Search for the strain along [110] under uniaxial stress that brings the volume per atom of La2Ti2O7 (Fd-3m) to 12.77 Å³, within 0.01 Å³. The values are calculated with PET-OMAD-S in UPET. Runs can be made only at -3, -1.5, 0, +1.5 and +3 %. Settings in between cannot be run.

The first run is at +1.5 %. It gives 12.85 Å³.

Because stretching a crystal usually gives it more volume and the current value is too high, the next setting to try is 0 %. This yields 12.77 Å³.

The target was 12.77 Å³. This result is within the tolerance, so the search ends.